Which of the crystals that contain calcium reaches a wanted band gap

I look among 12 crystals that contain calcium for one with a band gap of 2.66 eV within 0.10 eV, calculating each candidate in turn with PBEsol in VASP. For each candidate, the formation energy is available from earlier calculations:

```
candidate	formation energy (eV/atom)
CaTi2PbO6 (Amm2)	-2.8192
Ca2BrCl3 (Pm)	-2.3755
Ca2As5P (Cm)	-0.5824
SrCaCd2O4 (P4/mmm)	-1.7773
CaSe3C (R-3c)	-0.2978
Ba3SrCaO5 (Cm)	-2.7091
Ca8MgCdSe10 (P3m1)	-1.6538
Ca2Sn2Te3Se3 (Cm)	-0.7469
CaCdO2 (P-3m1)	-2.0251
Ca2TiSnO6 (Amm2)	-2.7127
Sr2CaSn3O9 (P4/mmm)	-2.2671
Ca3Zr3In2N2 (P-4m2)	-0.8286
```

Among crystals that contain calcium, those with a higher formation energy have mostly shown a smaller band gap in earlier results. I relied on this when selecting candidates.

Ca2As5P comes first, and its band gap is 0.00 eV.

The last result falls short, so I turn to Sr2CaSn3O9, whose formation energy of −2.2671 eV/atom is lower. This gives 1.42 eV.

Too low, so next comes Ca2TiSnO6 with a lower formation energy of −2.7127 eV/atom, giving 2.64 eV.

With this result, the search is complete. This is the crystal I was after.